At which biaxial strain in the (10-10) plane does the maximum zone-centre phonon frequency without LO shift of GaN (wurtzite) come to 760.3 cm⁻¹, within 1.0 cm⁻¹? This is answered with Tersoff in LAMMPS 22 Jul 2025. The calculations cover only the settings 0, +0.8, +1.6 and +2.4 %.

A first run is made at 0 %. The result is 787.8 cm⁻¹. Too high a result at the end of the range leaves only one direction open. The first run gave such a result. The next run therefore uses +1.6 %. It yields 770.8 cm⁻¹. A linear estimate from the last two runs puts the target near +2.59 %. The closest available setting is +2.4 %, which gives 760.5 cm⁻¹. This meets the target of 760.3 cm⁻¹ within the tolerance. The search is complete.